**Finding the biaxial strain in the (010) plane at which BaCaAl7Ga (P2) has the strain normal to the plane we want**

Take BaCaAl7Ga (P2). We change its biaxial strain in the (010) plane until the strain normal to the plane is −1.594 %, within 0.200 %. The calculations are PBE, done in GPAW. There are runs at -2, -1, +1 and +2 %. Those are the only settings we can use.

We start at +1 %. The result is −0.918 %. The value came out too high. What we know is that a crystal that is stretched in a plane usually gets thinner across it. So +2 % is the sensible next step. It gives −1.662 %. That is close enough to the target. The search took two runs. Exactly −1.594 % would lie near +1.91 %. That follows from interpolating between the runs.